### Finding the biaxial strain in the (100) plane that gives Ga2In2TeSe3 (Cm) a chosen mean nearest-neighbour distance

This section follows a search for the biaxial strain in the (100) plane at which the mean nearest-neighbour distance of Ga2In2TeSe3 (Cm) equals 2.5710 Å within 0.0010 Å, using PBE+D3(BJ) in the unnamed code. Runs exist for 0, +1, +2 and +3 % and for no other settings, so the question has to be answered on this grid.

Our first run is at 0 %. It gives 2.5562 Å.

As stretching a crystal usually moves its atoms apart, and the present value is too low, the search moves towards +1 %. With this setting we obtain 2.5638 Å.

The linear estimate from the last two runs is about +1.9 %. The nearest available setting is +2 %, and there the value is 2.5716 Å.

This result is close enough to the target of 2.5710 Å, and the search stops after three runs.